# Search over pressure for a set lattice parameter c of BaSrTiSnO6 (Pmmm)

The question is which pressure brings the lattice parameter c of BaSrTiSnO6 (Pmmm) to 5.6652 Å, within 0.0040 Å. Calculations with rigid-ion Morse in LAMMPS answer it. Runs are possible only at 0, 2.5, 5 and 7.5 GPa.

First setting: 0 GPa. Result: 5.6940 Å. The value so far is too high. It is known that pressure usually shortens the lattice parameters. This points to 2.5 GPa. The run there gave 5.6662 Å. The result lies within the tolerance. No further runs are needed.